Search among crystals of space group P-3m1 that contain silver for a given volume per atom

Among 10 crystals of space group P-3m1 that contain silver, which one reaches a volume per atom of 12.31 Å³ within 0.50 Å³? PBE calculations in Quantum ESPRESSO 7.5 test one candidate at a time.

The mean atomic mass of the candidates, known in advance, is listed below.

```
candidate    mean atomic mass (u)
Al6Co3AgPt2                    70
KAg3O2                         66
Ag2Sn3                        114
V2Ag4O7                        50
InAg                          111
RbAg3O2                        74
ScInAg2O4                      55
Al6Co3Ni2Ag                    47
Mg2CdAg3                       81
CsAg3O2                        81
```

Earlier results for crystals of space group P-3m1 that contain silver show that those with a higher mean atomic mass mostly have a larger volume per atom. This guides the choice among the candidates.

The first candidate is V2Ag4O7, with a volume per atom of 17.19 Å³.

Since the value lies above the target, Al6Co3Ni2Ag is chosen next for its lower mean atomic mass of 47 u. It yields 12.60 Å³.

This crystal meets the target of 12.31 Å³ within the tolerance and is the one that was looked for.